**Finding the biaxial strain in the (001) plane that gives In4As2PN (Cm) a chosen volume per atom**

I want to find the biaxial strain in the (001) plane at which In4As2PN (Cm) has a volume per atom of 24.04 Å³, within 0.03 Å³. For this I use PBEsol in VASP. Keep in mind that the only settings I am able to compute are 0, +0.8, +1.6 and +2.4 %.

My first calculation is at +1.6 %. It gives 24.18 Å³. The current result is too high. I use the fact that stretching a crystal usually gives it more volume, so +0.8 % is the natural next step. It gives 24.02 Å³. The result lies within the tolerance of the target, so I am done after two runs. Interpolated between the runs, the setting for exactly 24.04 Å³ comes to about +0.900 %.